The aim of this search is to find which of 8 crystals of two elements has a volume per atom of 20.0 Å³, within 0.7 Å³. The volume per atom is calculated with OLYP+D3(BJ) in GPAW 26.7.0 for one candidate at a time. The following table gives the mean atomic mass of each candidate, which is known beforehand.

| candidate | structure | mean atomic mass (u) |
|---|---|---|
| SnS2 | CdI2 type | 60.9 |
| MgB2 | P6/mmm | 15.3 |
| SiC | P6_3mc | 20.0 |
| InAs | wurtzite | 94.9 |
| CuO | P4/nmm | 39.8 |
| CdSe | wurtzite | 95.7 |
| GaAs | wurtzite | 72.3 |
| TiO2 | P4_2/mnm | 26.6 |

Earlier results suggest a useful rule for crystals of two elements: where the mean atomic mass is higher, the volume per atom is mostly larger as well. The search followed this rule in choosing candidates. As a starting point, InAs is calculated, giving a volume per atom of 27.0 Å³. The value exceeds the target, and the search therefore moves to a lower mean atomic mass. For SnS2, with a mean atomic mass of 60.9 u, the result is 20.4 Å³. This value meets the target within the tolerance, so this crystal is the one being looked for.